Goal: the biaxial strain in the (0001) plane at which the density of Ti4WC5 (R-3m) reaches 7.362 g/cm³, within 0.020 g/cm³. Calculations with PBEsol in VASP answer this. The available settings are limited to -2.25, -1.5, -0.75 and 0 %.

At -0.75 %, the first run gives 7.332 g/cm³. It is known that stretching a crystal usually lowers its density. With the value too low, the next setting is -2.25 %, and it gives 7.488 g/cm³.

With the target between -2.25 % and -0.75 %, the next run is at -1.5 %, which gives 7.409 g/cm³. No setting meets the target. -1.5 % and -0.75 % are neighbours and bracket 7.362 g/cm³, yet both miss the tolerance. Closest: -0.75 %, at 7.332 g/cm³. Linear interpolation places the target near -1.04 %.